**Choice of the biaxial strain in the (001) plane for a prescribed strain normal to the plane of PbSe (rock salt)**

Calculations with r2SCAN (GPAW) are used to find the biaxial strain in the (001) plane that brings the strain normal to the plane of PbSe (rock salt) to 0.20 %, within 0.04 %. Calculations are available only at the following settings: -2, -1, +1 and +2 %.

An initial run at -2 % gives 0.41 %.

The current value is too high. Since a crystal that is stretched in a plane usually gets thinner across it, the next run uses +1 % and gives -0.20 %.

From a straight line through the last two runs, the target lies at about -1.0 %. The run at -1 %, the closest available setting, gives 0.21 %.

This meets the target of 0.20 % within tolerance, and the search stops.

The complete run sequence, in order of execution, is given below.

```
strain (%)	normal strain (%)
-2	0.41
1	-0.20
-1	0.21
```